Which of 10 crystals of space group R-3m that contain sulfur has a minimum optical phonon frequency of 54.8 cm⁻¹, within 3.0 cm⁻¹? The minimum optical phonon frequency is calculated with PET-OMAD-S in UPET, one candidate at a time. The mean atomic mass of each candidate is already known:

| candidate | mean atomic mass (u) |
|---|---|
| CsYS2 | 71.48 |
| LiPt2S3 | 82.21 |
| Ni3Pb2S2 | 93.51 |
| NaYS2 | 44.00 |
| Sn4TeS3 | 87.33 |
| MgPb3S4 | 96.77 |
| KYS2 | 48.03 |
| RbYS2 | 59.62 |
| LiYS2 | 39.99 |
| CsInS2 | 77.96 |

The choice is guided by earlier results for crystals of space group R-3m that contain sulfur: a higher mean atomic mass usually comes with a lower minimum optical phonon frequency.

For CsYS2, the first candidate, the minimum optical phonon frequency is 62.5 cm⁻¹.

This is too high, so the next candidate has a higher mean atomic mass: CsInS2, with 77.96 u. It gives 55.0 cm⁻¹.

This is within the tolerance, and the search stops at this crystal after two runs.